At which share of Si replaced by Sn does the density of SiO2 (P6_322) reach 2.037 g/cm³, within 0.070 g/cm³? Calculations with SevenNet-0 in SevenNet answer this. Keep in mind that the crystal can be computed at 0, 25, 50, 75 and 100 % only.

A first run is made at 75 %, and it gives 3.169 g/cm³. The value is above the target. With only one run, the direction is not yet known, so we try 100 % as well and obtain 3.390 g/cm³. Since the result moved away from the target, the next setting is 50 %, in the opposite direction. It gives 2.899 g/cm³. We are moving the right way but have not arrived yet, so we continue to 25 %. The result is 2.540 g/cm³. The last step went the right way but not far enough, so the next run is at 0 %, further on. It gives 2.044 g/cm³. Since this value lies within the tolerance, no further run is needed.